The question considered here is which of 9 crystals that contain aluminium reaches a volume per atom of 27.59 Å³ to within 0.50 Å³. Calculations in SIESTA 5.4.2 with WC address it, candidate by candidate. The table below gives the mean atomic mass of the candidates, known before the search begins.

```
candidate,structure,mean atomic mass (u)
LaLuAl2O6,Imm2,46
AlGaIn2O6,Cm,42
AlFeBi2O6,R3,60
AlBSbAs,Pm,59
AlAgSe2,R-3m,73
Al3Pd2,P-3m1,59
AlCuTe2,Pmn2_1,86
Al3In,Cmmm,49
AlInP2,Pmn2_1,51
```

The choice of candidates draws on earlier results for crystals that contain aluminium, which indicate that a higher mean atomic mass mostly goes together with a larger volume per atom.

The calculation for AlBSbAs, taken first, gives 21.03 Å³.

The result is below the target, which points to a crystal with a higher mean atomic mass. For AlAgSe2, with a mean atomic mass of 73 u, the value obtained is 22.87 Å³.

To raise the result, a candidate with a higher mean atomic mass is selected, namely AlCuTe2 (86 u). It yields 27.61 Å³.

This crystal is therefore the one that was sought, and the search ends after three runs.